Matching a required volume per atom within a set of crystals that contain rhenium

Search over 11 crystals that contain rhenium for a volume per atom of 16.1 Å³, to within 0.2 Å³. Calculations: MACE-MPA-0 in MACE, one crystal at a time.

Candidates with their known mean atomic mass:

```
candidate          mean atomic mass (u)
ReW6Mo (P-4m2)                    173.2
V2Ga2CoRe3 (R3m)                  107.4
Re3Pb (P4mm)                      191.5
TiTaNb2Re4 (P2/m)                 144.9
InAgPdRe (F-43m)                  128.8
Re3MoO12 (P4/mmm)                  52.9
FeReAs (P-62m)                    105.7
Sc2ReO5 (P4/n)                     44.5
TiReB (Fmmm)                       81.6
Cr3Re7 (P3m1)                     145.9
Re3Mo (P-6m2)                     163.6
```

In earlier results for crystals that contain rhenium, a larger volume per atom was mostly found together with a higher mean atomic mass. This steers the choice. Run 1: V2Ga2CoRe3, with a volume per atom of 13.7 Å³. Since the last result is too low, tried Re3Mo (a higher mean atomic mass, 163.6 u) and got 15.4 Å³. A straight line through the last two results puts the target at a mean atomic mass of about 186.7 u. Nearest of those left is Re3Pb, at 191.5 u, and it gives 17.8 Å³. The last two results, joined by a straight line, meet the target at a mean atomic mass of about 171.7 u. Of the remaining crystals, ReW6Mo (173.2 u) is closest. It gives 16.1 Å³. This crystal meets the target of 16.1 Å³. Search ended after four runs.